### Determination of the strain along [100] under uniaxial stress that yields a prescribed transverse strain in Ta3NbO10 (P1)

A sequence of runs with r2SCAN in VASP is carried out to identify the strain along [100] under uniaxial stress at which the transverse strain of Ta3NbO10 (P1) equals -0.38 % within 0.08 %. The settings considered here are restricted to -3, -1.5, +1.5 and +3 %.

An initial run is made at -1.5 % and results in 0.41 %. It is known that a crystal that is stretched in one direction usually shrinks across it. With the current value too high, the calculation was therefore repeated at +3 %, which yielded -0.76 %.

A linear estimate from the last two runs places the target near +1.5 %. The closest setting available is +1.5 %, and it yields -0.39 %. The result is therefore sufficiently close to the target of -0.38 %, and no further runs were needed.